Finding the biaxial strain in the (001) plane that gives CdSe (zinc blende) the wanted Poisson's ratio

Which biaxial strain in the (001) plane gives CdSe (zinc blende) a Poisson's ratio of 0.374, within 0.001? Calculations with PBEsol in Quantum ESPRESSO settle this. We can run the calculations only at -1.6, -0.8, 0, +0.8 and +1.6 %.

The first run, at 0 %, gives 0.366. The result falls short, and a single run does not tell us which way to move. A run at +1.6 % gives 0.360. The linear estimate from the last two runs points to about -2.13 %, so we run the nearest setting, -1.6 %, and get 0.374. This meets the target of 0.374 within the tolerance, which ends the search after three runs.